At which pressure does the density of HfO2 (P4_2/nmc) come to 11.02 g/cm³, within 0.04 g/cm³? Runs with PET-OMAD-S+D3(BJ) in UPET were made to find out. Only the settings 0, 4, 8 and 12 GPa were available for the runs.

The first run, at 0 GPa, gave 10.93 g/cm³.

Because pressure raises the density and the value so far was too low, the setting 4 GPa was tried next. It gave 11.14 g/cm³. The search stopped here with no setting inside the tolerance. The target, 11.02 g/cm³, lay between the results of the adjacent settings 0 GPa and 4 GPa, and neither was within the tolerance. Of the two, 0 GPa was closer, with 10.93 g/cm³. A straight line between the results met the target at about 1.7 GPa.